## Finding a target refractive index among crystals that contain nitrogen

The task is to find which of 10 crystals that contain nitrogen has a refractive index of 2.404, within 0.040. We calculate the refractive index for one candidate at a time with PBEsol in VASP 6.6.1.

From earlier calculations we already know the band gap of every candidate. The values are collected here:

```
candidate  structure  band gap (eV)
Sc4GaN5         I4/m            0.5
YGaN2           R-3m            1.4
AsP2N5            Cm            2.4
YScN2            R3m            2.1
Li4BrN          R-3m            1.7
Sc2AlN3         Imm2            2.3
Al2GaBN4          Pm            3.7
Th2SeN2       I4/mmm            1.7
AlNO4         P3_221            5.5
ScInN2         I-42d            1.9
```

Among crystals that contain nitrogen, a larger band gap mostly goes with a lower refractive index, according to earlier results. That helps us decide which candidate to try.

1. The first candidate is YGaN2, and its refractive index comes out as 3.009.
2. Too high. We pick AsP2N5, whose band gap is larger at 2.4 eV, and obtain 2.380.

This crystal meets the target of 2.404 within the tolerance, so we stop after two runs.